We want the density of BaZrO3 (cubic perovskite) to be 6.16 g/cm³, give or take 0.02 g/cm³. The setting we change is the pressure. Each run is a PBE calculation in VASP. Pick from 0, 3, 6 and 12 GPa. Those are the only settings we can run.

We start at 6 GPa. The result is 6.27 g/cm³. The last value was too high. Since pressure raises the density, the right move is toward 3 GPa. The result there is 6.16 g/cm³. This is close enough to the target of 6.16 g/cm³, and we stop after two runs.